This entry records the search for a crystal, among 12 crystals that contain sulfur, with an effective hole mass of 0.173 mₑ, within 0.030 mₑ. The effective hole mass is calculated with LDA in GPAW, one candidate at a time. The crystal structures had been relaxed with r2SCAN+D3(BJ) before these calculations were performed.

For each candidate, the minimum direct gap is available from earlier work and appears in the table below.

| candidate | minimum direct gap (eV) |
|---|---|
| In3TeSeS (Cm) | 0.353 |
| MoSeS (P6_3mc) | 1.510 |
| WSeS (P-6m2) | 0.885 |
| Mo2Se3S (P3m1) | 1.114 |
| Hf3Se5S (R3) | 1.153 |
| Ga3InSe3S (P3m1) | 0.517 |
| Bi2S3 (Pnnm) | 0.449 |
| WMoSe2S2 (Cm) | 1.314 |
| BiSbS2I2 (Pmn2_1) | 1.544 |
| ZrHf2Se4S2 (Cm) | 1.182 |
| SbSBr (Pnma) | 1.666 |
| Hf2SnS6 (C2/m) | 1.188 |

In earlier results for crystals that contain sulfur, those with a larger minimum direct gap have, for the most part, a larger effective hole mass. The selection of candidates takes this into account.

The initial calculation, for Ga3InSe3S, returns 0.214 mₑ. Too high, so Bi2S3 is tried next, with a smaller minimum direct gap of 0.449 eV. Its result is 0.422 mₑ. Contrary to expectation, Bi2S3 gives a value further from the target. The minimum direct gap is evidently not the only factor, and the search proceeds. With the value too high, In3TeSeS is chosen next for its smaller minimum direct gap of 0.353 eV. The calculation returns 0.172 mₑ. At 0.172 mₑ, the result for In3TeSeS meets the target, and the search concludes after three runs.